Goal: a Young's modulus of 62 GPa, within 8 GPa. Candidates: 8 crystals of four elements. Method: PET-MAD-S 1.6+D3(BJ) in UPET, one candidate per run. Here is the volume per atom for each candidate, taken from earlier calculations.

| candidate | volume per atom (Å³) |
|---|---|
| Ga6Te4SeS (Cm) | 28.61 |
| Al2In2BAs5 (Cm) | 22.42 |
| Mg2SiGeN4 (Pc) | 11.05 |
| Al4SbAs2P (Cm) | 23.47 |
| Ba2Hf2N3F3 (P-4m2) | 15.35 |
| BaZnAsF (P4/nmm) | 21.07 |
| YSc2InN4 (C2/m) | 12.36 |
| LiBiTeO6 (Imma) | 15.45 |

Among crystals of four elements, earlier results link volume per atom and Young's modulus: those with a larger volume per atom mostly have a lower Young's modulus. This helps us pick.

First candidate: Al2In2BAs5. Result: 100 GPa. This is too high. So the next crystal should have a larger volume per atom. We take Al4SbAs2P, with volume per atom 23.47 Å³. It gives 95 GPa. Above the target. Next candidate: Ga6Te4SeS, with a larger volume per atom of 28.61 Å³. Result: 33 GPa. The search ends here without a match. The results so far and the search rule place the wanted volume per atom between 23.47 Å³ and 28.61 Å³. No untried candidate falls in that range. The closest result is that of Ga6Te4SeS, at 33 GPa.